At what share of As replaced by Sb does the density of Al4AsP3 (R3m) come to 2.914 g/cm³, within a tolerance of 0.010 g/cm³? This is settled by calculations at the PBE level in VASP. Calculations are, however, available only at 0, 33.3, 66.7 and 100 %, so the answer must be drawn from these settings alone.

We begin at 66.7 %, which gives 2.837 g/cm³.

The result lies below the target, but one run cannot indicate the direction to move. A second run at 0 % gives 2.663 g/cm³.

A linear estimate from the last two points places the target near 96 %, so the next run is at 100 %, the closest setting available. It gives 2.917 g/cm³.

This agrees with the target of 2.914 g/cm³ to within the tolerance, and the search ends after three runs.